The aim is to find the pressure that gives In4GeC2 (R3m) a lattice parameter c of 37.47 Å, within 0.07 Å. This is worked out with a series of calculations using r2SCAN+rVV10 in VASP. Only 0, 2, 4 and 8 GPa are available as settings for the runs.

The search opens at 4 GPa, with a result of 37.88 Å. The value so far is too high. Since pressure usually shortens the lattice parameters, the next setting to try is 8 GPa, which gives 37.46 Å. That is close enough, and the search ends.